Using GFN1-xTB in tblite, candidates from 14 crystals of space group Pmm2 are calculated one after another until one has an estimated Vickers hardness of 5.1 GPa, within 0.1 GPa. The volume per atom of each candidate, known from earlier calculations:

\begin{tabular}{lr}
\hline
candidate & volume per atom (Å³) \\
\hline
Al4GaInAs4P2 & 22.4 \\
In3As2P & 27.5 \\
Al3BAs2P2 & 19.1 \\
Al5InP6 & 22.3 \\
Al4SbAsP2 & 22.2 \\
AlGaIn2P4 & 23.8 \\
Al4AsP3 & 21.4 \\
Al8As7P & 21.6 \\
GaAl3As4 & 22.2 \\
Al3Ga3AsP5 & 22.0 \\
In2AsP & 27.3 \\
Al4As3N & 18.6 \\
Al5GaAs3P3 & 21.7 \\
Ga4SbAs3 & 25.3 \\
\hline
\end{tabular}

Earlier results for crystals of space group Pmm2 show that those with a larger volume per atom mostly have a lower estimated Vickers hardness. This guides the choice here.

1. First: Al4AsP3, with an estimated Vickers hardness of 5.4 GPa.
2. Too high. Next comes Al5InP6, with a larger volume per atom of 22.3 Å³, giving 4.8 GPa.
3. Joining the last two results by a straight line points to a volume per atom of about 21.9 Å³. Among the rest, Al3Ga3AsP5, at 22.0 Å³, is closest. Its result is 5.1 GPa.

The match to 5.1 GPa identifies this crystal as the one sought. Three runs were made in all.